Which of 12 crystals of space group P-4m2 has an effective hole mass of 2.289 mₑ, within 0.030 mₑ? We calculate the effective hole mass for one candidate at a time with GLLB-SC in GPAW 26.7.0. All calculations start from structures that had already been relaxed with PBEsol. For reference, the following table lists the minimum direct gap of each candidate, taken from earlier calculations.

```
candidate   minimum direct gap (eV)
GaAlP2                         2.66
MgHgSe2                        1.60
ScAlN2                         5.22
ZnCd2HgS4                      1.78
AlGa2InAs4                     1.00
GaAl3As4                       2.47
ZnPbS2                         2.51
ZnBeS2                         5.15
ZnHgS2                         1.47
Ga2AsP                         1.92
ZnCd2HgSe4                     0.87
CdPbS2                         2.54
```

Looking at earlier results for crystals of space group P-4m2, a larger minimum direct gap usually comes with a larger effective hole mass. The search makes use of this.

The search opens with MgHgSe2, and its effective hole mass is 0.303 mₑ. With the result below the target, we try ScAlN2, whose minimum direct gap of 5.22 eV is larger. Its result is 2.305 mₑ. That settles it: this is the crystal the search set out to find.